Target elastic constant C12: a search through crystals that contain bismuth

The question is which of 13 crystals that contain bismuth has an elastic constant C12 of 62.1 GPa, within 4.0 GPa. The elastic constant C12 is calculated with PET-OMAD-S in UPET 0.3.1, one candidate at a time. The volume per atom of each candidate is known from earlier calculations. The values are listed below.

| candidate | structure | volume per atom (Å³) |
|---|---|---|
| MgPdBi | half-Heusler | 22.02 |
| AlGaBiAs | P3m1 | 27.05 |
| AlInBi2 | R-3m | 27.66 |
| Bi8Se3S | P3m1 | 29.74 |
| Ga8Bi2SbP5 | R3m | 23.61 |
| InNiBi | half-Heusler | 21.26 |
| LiPdRhBi | F-43m | 16.00 |
| Bi4Sb3As | R3m | 31.29 |
| AlGa3Bi4 | P-43m | 31.79 |
| CaHg2Bi2 | P-3m1 | 29.49 |
| Al2Ga5Bi3As4 | R3m | 26.38 |
| B6Bi | R-3m | 10.58 |
| Ga2InBi3 | P3m1 | 33.74 |

Guide for the search: earlier results for crystals that contain bismuth. In these, the elastic constant C12 is mostly lower where the volume per atom is larger. The first candidate is Ga2InBi3. Its elastic constant C12 comes out as 27.5 GPa. The last result is too low. A crystal with a smaller volume per atom is next. This is AlGaBiAs, with a volume per atom of 27.05 Å³. It gives 38.2 GPa. The target should lie near a volume per atom of 12.11 Å³, by a straight line through the last two results. B6Bi has 10.58 Å³, the nearest value left. The calculation gives 125.8 GPa. Linear estimate: volume per atom of about 22.56 Å³. Nearest remaining candidate: MgPdBi, at 22.02 Å³. Result: 60.0 GPa. MgPdBi meets the target with 60.0 GPa. The search took four runs.